The aim is to identify, among 9 crystals of space group I4/mmm, a crystal whose maximum zone-centre phonon frequency without LO shift is 628 cm⁻¹ to within 20 cm⁻¹. Candidates are calculated one after another with HSE06 using the unnamed plane-wave code.

The volume per atom of each candidate is known from earlier calculations and is listed below.

| candidate | volume per atom (Å³) |
|---|---|
| TaNbGe | 17.19 |
| TaPt2 | 16.05 |
| RuMo2 | 14.92 |
| Hf2TaC3 | 11.92 |
| HfTaGe | 18.27 |
| InCuAu2 | 17.16 |
| Zr3C2N | 12.56 |
| AlHg2 | 21.62 |
| PdPt3 | 15.02 |

The choice of candidate is guided by earlier results for crystals of space group I4/mmm: where the volume per atom is larger, the maximum zone-centre phonon frequency without LO shift is mostly lower.

For HfTaGe, the first crystal calculated, the maximum zone-centre phonon frequency without LO shift is 240 cm⁻¹. Since the result is below target, Zr3C2N is chosen for its smaller volume per atom of 12.56 Å³. It gives 617 cm⁻¹. As the result falls within the tolerance, this crystal is the one the search was for.